A crystal with a target Debye temperature from a set of crystals of three elements

Which of 10 crystals of three elements has a Debye temperature of 459.13 K within 20.00 K is determined by PBEsol calculations in the unnamed plane-wave code, one candidate at a time. From earlier calculations, the candidates have the following mean nearest-neighbour distances.

```
candidate              mean nearest-neighbour distance (Å)
Ti2TaW (Heusler)                                     2.757
Al5Co4Ru (P4/mmm)                                    2.465
NbCu6Mo (P4/mmm)                                     2.534
Ga4InN5 (R-3m)                                       2.139
InCuAg (half-Heusler)                                2.627
Ca5SeS4 (C2/m)                                       2.814
SrCaH4 (Pmn2_1)                                      2.335
La4Se3S (Pm-3m)                                      2.985
Al6CuW (P4/mmm)                                      2.711
Fe2Co3Ge (P-3m1)                                     2.421
```

In crystals of three elements, earlier results link a larger mean nearest-neighbour distance mostly to a lower Debye temperature. This trend guides which candidate comes next.

1. We start with InCuAg, which gives 167.77 K.
2. This is too low, so a crystal with a smaller mean nearest-neighbour distance is next: Ga4InN5, at 2.139 Å. It gives 639.37 K.
3. By a straight line through the two latest results, the target lies near a mean nearest-neighbour distance of 2.326 Å. SrCaH4, at 2.335 Å, is nearest and gives 448.27 K.

This is within tolerance of the target, 459.13 K, so this crystal is the one sought. The search took three runs.